At which pressure does Se2C (rutile) reach an effective electron mass of 0.559 mₑ, within 0.020 mₑ? We settle this with LDA calculations done in GPAW 26.7.0. Before these calculations, the structures had already been relaxed with HSE06+D3. The setup allows runs at 0, 2, 3 and 4 GPa only, and nothing in between.

At 0 GPa, the starting point, the result is 1.204 mₑ.

The first run already used the setting at the end of the range, and its value came out too high. Only settings on one side remain, so the next run used 3 GPa, which gave 0.613 mₑ.

The last step went the right way but not far enough, so the next run is at 4 GPa, further on. It gives 0.560 mₑ.

The value is within the tolerance, and we stopped the search at this point, after three runs in total.